At which share of Te replaced by S does the lattice parameter b of Bi5SbTe9 (Cm) reach 4.175 Å, within 0.020 Å? This was determined by rev-vdW-DF2 calculations in VASP 6.6.1. Runs can be carried out at 0, 11.1, 55.6, 77.8 and 100 % and at no other settings.

A first calculation at 77.8 % gives a value of 4.097 Å. A second run at 100 % is needed to find the direction, since the value so far is too low. It returns 4.010 Å.

From a linear estimate based on the last two runs, about 58 % is expected to give the target. The calculation is therefore run at 55.6 % and returns 4.179 Å. This agrees with the target of 4.175 Å within the tolerance, and the search ends after three runs.